Which of 11 crystals of two elements comes to an elastic constant C13 of 37.68 GPa, within 2.00 GPa? Calculations with MACE-MPA-0+D3(BJ) in MACE, made one candidate at a time, answer this.

The table below lists the mean nearest-neighbour distance of each candidate, taken from earlier calculations.

```
candidate  structure  mean nearest-neighbour distance (Å)
GaN         wurtzite                                 1.95
GaSb        wurtzite                                 2.65
SiO2             R32                                 1.63
WSe2             R3m                                 2.54
GaAs        wurtzite                                 2.46
AlSb        wurtzite                                 2.66
MgSe        wurtzite                                 2.57
GaP         wurtzite                                 2.36
NbAs          I4_1md                                 2.59
SnSe2      CdI2 type                                 2.72
InTe        P6_3/mmc                                 2.81
```

Earlier results show a tendency among crystals of two elements: a larger mean nearest-neighbour distance mostly goes with a lower elastic constant C13. This served as a guide for the choice.

A first calculation for GaAs gave 41.01 GPa. The value was too high. MgSe has a larger mean nearest-neighbour distance (2.57 Å) and gave 36.20 GPa. Its value matches the target of 37.68 GPa within the tolerance, so this is the crystal I was looking for.